Objective: find the biaxial strain in the (010) plane at which the band gap of ZrSi2O6 (C222) reaches 4.877 eV, within 0.030 eV. Method: PBEsol calculations in VASP. The geometries used here come from an earlier relaxation with PBE. The accessible settings are limited to 0, +1.5, +3 and +4.5 %.

A first calculation at 0 % returns 4.999 eV. The extreme setting used first gave a value above the target, so the search continues on one side only, with +1.5 %. The result is 4.953 eV.

Drawing a straight line through the last two points puts the target near +4.0 %. The run at +4.5 %, the closest available setting, gives 4.634 eV. Between +1.5 % and +4.5 % the result crosses the target. The run at +3 % gives 4.820 eV. The results for the adjacent settings +1.5 % and +3 % enclose 4.877 eV, yet each lies outside the tolerance. The closest result belongs to +3 % and amounts to 4.820 eV. Joining the two results by a straight line gives an estimate of about +2.4 % for the target.